Finding the share of Al replaced by Ga that gives Al2InN3 (Cmc2_1) a chosen band gap

For Al2InN3 (Cmc2_1) I look for the share of Al replaced by Ga at which the band gap comes to 4.1 eV, within 0.1 eV, using PBE0@PBE calculations in GPAW. These values rest on structures that had already been relaxed, using PBEsol rather than the present method. Keep in mind that the only settings I am able to compute are 0, 25, 50, 75 and 100 %.

I begin at 50 %, which gives 3.5 eV.

So far the result is too low, but one point alone does not show the direction. At 0 % I obtain 4.1 eV. This is close enough to the target of 4.1 eV, and the search ends after two runs.